Among 9 crystals that contain magnesium, one with an effective hole mass of 0.30 mₑ within 0.03 mₑ is sought. Each candidate is calculated separately using PBE in VASP.

For each candidate, the band gap is already known from earlier calculations and is shown in the table.

| candidate | structure | band gap (eV) |
|---|---|---|
| MgO | P6_3mc | 3.5 |
| Mg4ZnSe5 | C2/m | 1.0 |
| Mg5Zn2O7 | I4/mmm | 2.3 |
| Mg2SiO4 | Pnma | 4.7 |
| MgGeN2 | Pna2_1 | 2.6 |
| MgTlH3 | cubic perovskite | 0.9 |
| MgCd2TeSe2 | P3m1 | 0.7 |
| MgS | rock salt | 2.8 |
| MgCd6Te6Se | Cm | 0.7 |

For crystals that contain magnesium, earlier results indicate that the effective hole mass is mostly larger when the band gap is larger. This rule guided the next choice.

The first candidate is MgO, with an effective hole mass of 1.07 mₑ. The result is too high, so a crystal with a smaller band gap is chosen next: Mg5Zn2O7, with 2.3 eV. It gives 0.87 mₑ. The value exceeds the target. Next is MgTlH3, whose band gap is smaller, at 0.9 eV. The result is 0.41 mₑ. Because the result is too high, MgCd2TeSe2 is calculated next, as its band gap of 0.7 eV is smaller. It gives 0.28 mₑ. With this result the search is complete: this crystal is the one required.